# Locating the biaxial strain in the (0001) plane at which HfSe2 (CdI2 type) attains a target in-plane stress

This study identifies, by calculation, the biaxial strain in the (0001) plane required for the in-plane stress of HfSe2 (CdI2 type) to equal −0.99 GPa within 0.20 GPa. All runs use PBE+D3(BJ) as implemented in GPAW 26.7.0. Runs are available exclusively at -1.5, -0.75, +0.75 and +1.5 %, and no intermediate settings were examined.

Starting at −1.5 %, we obtain −2.25 GPa. The present value is too low. Because more stretching needs more tensile stress, the appropriate next setting is +0.75 %, and this yields 1.03 GPa.

The last two runs, joined by a straight line, indicate a setting of about −0.64 %. The nearest available choice is −0.75 %, returning −1.09 GPa. As this matches −0.99 GPa within the tolerance, the procedure is complete after three runs.